We want to find the pressure at which TlBiSe2 (R-3m) has a melting point of 1257 K, within 10 K. The runs are done with r2SCAN in VASP 6.6.1. Melting points come from a machine-learned potential, with a correction to r2SCAN. Keep in mind that calculations are available only at 0, 1.5, 3 and 6 GPa, so the answer has to be one of these settings.

We start at 0 GPa and obtain 989 K. A value that is too low at an extreme setting leaves only one direction open. Accordingly, 1.5 GPa was examined next, and it gave 1132 K. Fitting a straight line to the last two results suggests 2.8 GPa. Rounding to the nearest available setting, we run 3 GPa and get 1214 K. We moved in the right direction but fell short, so the next run is at 6 GPa, further on. It gives 1258 K. That is close enough to the target of 1257 K, and the search ends after four runs.

For reference, here are all the runs in the order they were carried out.

| pressure (GPa) | melting point (K) |
|---|---|
| 0 | 989 |
| 1.5 | 1132 |
| 3 | 1214 |
| 6 | 1258 |